Share of Ni replaced by Ag as a means of setting the mean nearest-neighbour distance of MgNiSb (half-Heusler)

We seek the share of Ni replaced by Ag at which the mean nearest-neighbour distance of MgNiSb (half-Heusler) equals 2.799 Å to within 0.010 Å. The calculations use PET-OMAD-S as implemented in UPET. Runs are limited to 0, 25, 50, 75 and 100 %, and no intermediate settings are available.

At 0 %, the starting point, the result is 2.603 Å. At the extreme setting used first, the value was too low. Settings on one side are therefore the only ones left, and 50 % was tried next. It gave 2.646 Å. Moving further in the same direction, to 100 %, is the next step, since the last one was right but insufficient. It gives 2.801 Å. The deviation from the target is now within the tolerance. In all, three runs were made. Interpolated between the calculated points, 2.799 Å is reached at about 99.4 %.